**Setting the lattice parameter a of WSnS4 (P2/m) with the pressure: a worked example**

Which pressure gives WSnS4 (P2/m) a lattice parameter a of 5.352 Å? We accept any result within 0.010 Å. To find out, we run rev-vdW-DF2 calculations in VASP. Only the following settings can be chosen for a run: 0, 1, 2 and 3 GPa.

We begin at 0 GPa. The first run gives 5.561 Å. The current value is too high. Here the physics helps, since pressure usually shortens the lattice parameters. The next setting is therefore 2 GPa. It gives 5.378 Å. The result got closer to the target. It still has not reached it. We go on to 3 GPa and get 5.315 Å. The search ends without a match. The target is 5.352 Å. It lies between the results for 2 GPa and 3 GPa, which are neighbouring settings. Neither result is within the tolerance. 2 GPa comes closest, with 5.378 Å. By linear interpolation, the target would be reached at about 2.4 GPa.